Calculations with rSCAN in VASP serve to find the biaxial strain in the (001) plane at which the volume per atom of Si3Ge5Sn2 (I-4m2) equals 24.55 Å³ within 0.07 Å³. Calculations are available only at -2.4, -1.2, 0, +1.2 and +2.4 %.

The initial run at 0 % yields 24.15 Å³.

Since stretching a crystal usually gives it more volume and the present value is too low, +1.2 % is the natural next setting. It yields 24.51 Å³. This lies within the tolerance, and the search ends after two runs.